My aim is a crystal among 10 crystals that contain gallium with a band gap of 2.389 eV, give or take 0.070 eV. I run SCAN calculations in VASP for one candidate after another. The starting point was a set of structures relaxed earlier with HSE06. The following table lists the known mean atomic mass for each candidate.

```
candidate       structure  mean atomic mass (u)
AlGaAg2S4          P222_1                  55.1
GaCuSe2             I-42d                  72.8
AlGa3Ag4Se8            C2                  81.2
Ga4SbAs3           Cmc2_1                  78.2
ScAlGa2O6            C2/m                  30.7
GaCuO2               R-3m                  41.3
Ga4SbAs3               Pm                  78.2
BaCaGaRuO6          F-43m                  44.4
Sc3AlGa4As8            Pm                  65.0
Al5Ga2InSb4As4         P1                  73.5
```

Among crystals that contain gallium, earlier results show that a higher mean atomic mass mostly goes with a smaller band gap. I let this guide which candidate to try.

Starting with GaCuO2, I get 1.243 eV for the band gap. Since the result is too low, I moved to ScAlGa2O6, whose mean atomic mass is lower at 30.7 u. The result is 2.408 eV. This is the crystal I was looking for, so the search ends after two runs.